Tuning the minimum direct gap of TiAsCl (P3m1) by biaxial strain in the (0001) plane

At which biaxial strain in the (0001) plane does the minimum direct gap of TiAsCl (P3m1) reach 0.845 eV, within 0.006 eV? I answer this question with calculations using PBE+SOC in GPAW. The crystal structures used here had previously been relaxed with PBE+D3(BJ). Calculations are available only at the following settings: -1, -0.5, 0, +0.5 and +1 %.

A first calculation at 0 % yields 0.834 eV. The result falls short of the target. To learn which way to proceed, I ran a second calculation at +1 %, with the result 0.862 eV.

The straight line through the previous two results meets the target near +0.39 %. I chose +0.5 % as the closest setting and obtained 0.848 eV. This meets the target of 0.845 eV within the tolerance, which concludes the search.

I summarise the runs of this section in the table below, keeping the order in which they were done.

\begin{tabular}{lr}
\hline
strain (\%) & minimum direct gap (eV) \\
\hline
0 & 0.834 \\
1 & 0.862 \\
0.5 & 0.848 \\
\hline
\end{tabular}